Which of the crystals of space group P-6m2 has the wanted shear modulus

The target is a shear modulus of 47.4 GPa, within 1.0 GPa, and the candidates are 9 crystals of space group P-6m2. Calculations with rev-vdW-DF2 in VASP are run for one of them at a time. The table below gives the volume per atom of the candidates, as found in earlier calculations.

```json
[
  {"candidate": "SiPbC2", "volume per atom (Å³)": 18.3},
  {"candidate": "BP", "volume per atom (Å³)": 16.0},
  {"candidate": "GaP", "volume per atom (Å³)": 23.3},
  {"candidate": "TaCrS4", "volume per atom (Å³)": 17.7},
  {"candidate": "GaInTe2", "volume per atom (Å³)": 33.5},
  {"candidate": "AlP", "volume per atom (Å³)": 20.7},
  {"candidate": "BAs", "volume per atom (Å³)": 18.3},
  {"candidate": "WMo3Te6Se2", "volume per atom (Å³)": 24.1},
  {"candidate": "GaTe", "volume per atom (Å³)": 30.7}
]
```

Earlier results for crystals of space group P-6m2 show that those with a larger volume per atom mostly have a lower shear modulus, and this guides the choice.

Our first choice is TaCrS4. The result is 31.5 GPa.

The result falls short of the target. Next comes BP, with a smaller volume per atom of 16.0 Å³, and it gives 46.7 GPa.

The value for BP, 46.7 GPa, meets the target of 47.4 GPa, and we needed two runs in total.